## Finding the thickness of a film with (111) faces at which Ta (bcc) reaches the wanted mean nearest-neighbour distance

At what thickness of a film with (111) faces does the mean nearest-neighbour distance of Ta (bcc) come to 2.687 Å, within 0.004 Å? The runs below, done with PBEsol in GPAW 26.7.0, answer this. I should say that runs are possible at 4.7, 5.7, 6.6 and 7.6 Å and at nothing in between.

I started at 6.6 Å, which gave 2.676 Å.

This is below the target, but a single run doesn't show which way to move. A second run at 7.6 Å gave 2.686 Å. This result is close enough to 2.687 Å, so no further runs are needed. The search took two runs in total.